### The shear modulus of crystals that contain aluminium and the search for a specified value

Calculations with PBE, performed in VASP for one candidate at a time, are used to find which of 9 crystals that contain aluminium has a shear modulus of 50 GPa to within 2 GPa.

For each candidate, the formation energy is available from earlier calculations. The values are as follows.

| candidate | structure | formation energy (eV/atom) |
|---|---|---|
| AlGa3Sb4 | P-4m2 | -0.158 |
| Al4Bi2SbP | P3m1 | -0.074 |
| Al3Ga2As2P3 | Imm2 | -0.489 |
| AlBN2 | P3m1 | -0.934 |
| AlIn2SbP2 | I-4m2 | -0.240 |
| AlGa2P3 | P3m1 | -0.491 |
| Al5AsP4 | I-4 | -0.600 |
| AlWBi | I4mm | 0.479 |
| Al2Au | antifluorite | -0.441 |

Earlier results for crystals that contain aluminium show that those with a higher formation energy mostly have a lower shear modulus. This guides the choice of candidates. The first calculation, for Al4Bi2SbP, gives 25 GPa. This is too low, so a crystal with a lower formation energy is taken next. The choice is Al2Au, with a formation energy of -0.441 eV/atom, and it gives 38 GPa. According to a linear estimate based on the last two results, the target corresponds to a formation energy of about -0.780 eV/atom. AlBN2, at -0.934 eV/atom, is the closest candidate remaining and gives 136 GPa. A linear estimate from the last two results places the target near a formation energy of -0.501 eV/atom. The nearest remaining candidate is AlGa2P3, with -0.491 eV/atom, which yields 50 GPa. This result matches the target within the tolerance, so the crystal is the one being looked for. The search required four runs.